Finding the strain along [001] under uniaxial stress at which the band gap of Ba2TaBiO6 (C2/m) is 3.482 eV, within 0.004 eV, took several TASK calculations in VASP, which I describe below. I should add that the structures used here had already been relaxed with HSE06. Bear in mind that the calculations can be set up at -0.75, 0, +0.75 and +1.5 % and at no other settings.

At 0 %, the first calculation came out at 3.471 eV. The value was too low. A single run says nothing about the direction, so the second run went to +0.75 %, where the result was 3.425 eV. That step went the wrong way, so I tried −0.75 %, on the other side, which gave 3.490 eV. The search ended without a match. The target of 3.482 eV lies between the results for the neighbouring settings −0.75 % and 0 %, but neither comes within the tolerance. −0.75 % is the closer one, giving 3.490 eV. Interpolating linearly between the two, the target would be reached at about −0.43 %.

Below is the full list of those runs, kept in the order in which they were made.

| strain (%) | band gap (eV) |
|---|---|
| 0 | 3.471 |
| 0.75 | 3.425 |
| −0.75 | 3.490 |